Here the question is which of 11 crystals of space group Immm has a Fermi velocity of 6.2 ×10⁵ m/s, within 0.1 ×10⁵ m/s. To answer it, I calculate the Fermi velocity with PBEsol in Quantum ESPRESSO, one crystal at a time.

The following table lists the volume per atom for every candidate, as known from earlier calculations.

| candidate | volume per atom (Å³) |
|---|---|
| AlRu3 | 13.32 |
| HfTaSi2 | 16.21 |
| TiTaSi2 | 14.81 |
| Cu2Pt | 12.65 |
| Fe2Pd | 12.72 |
| Ni2Pt | 12.08 |
| ReW3 | 15.41 |
| TiAl2 | 15.94 |
| ZrTaSi2 | 16.45 |
| Ni2Pd | 11.93 |
| WMo3 | 15.39 |

I choose the next candidate using a trend from earlier results: in crystals of space group Immm, a larger volume per atom mostly comes with a higher Fermi velocity.

For TiTaSi2, the first crystal I calculate, the result is 5.5 ×10⁵ m/s. To bring the value up, I go to a crystal with a larger volume per atom: ReW3 (15.41 Å³). It gives 6.3 ×10⁵ m/s. This is the crystal I was looking for, so the search ends here.